Which of these 8 crystals that contain rhenium has a volume per atom of 16.276 Å³, within 0.100 Å³? I calculated the volume per atom with RPBE in SIESTA, one candidate at a time.

Known mean atomic mass of the candidates:

<table>
<tr><th>candidate</th><th>structure</th><th>mean atomic mass (u)</th></tr>
<tr><td>ReW2Mo</td><td>Ama2</td><td>162</td></tr>
<tr><td>ReB2</td><td>Pmmn</td><td>69</td></tr>
<tr><td>ReMo3</td><td>Pm-3n</td><td>119</td></tr>
<tr><td>ReW3</td><td>Pm-3n</td><td>184</td></tr>
<tr><td>NiReSb</td><td>half-Heusler</td><td>122</td></tr>
<tr><td>Re2WMo5</td><td>P-4m2</td><td>130</td></tr>
<tr><td>Al2Re</td><td>CdI2 type</td><td>80</td></tr>
<tr><td>Re2MoO9</td><td>P4/mmm</td><td>51</td></tr>
</table>

I chose the next candidate using a trend from earlier results for crystals that contain rhenium: where the mean atomic mass is higher, the volume per atom is mostly larger as well.

I began with ReW2Mo and got 16.148 Å³.

Too low. I moved to ReW3, whose mean atomic mass is higher at 184 u, and got 16.231 Å³.

This is the crystal I was looking for, so the search ends here.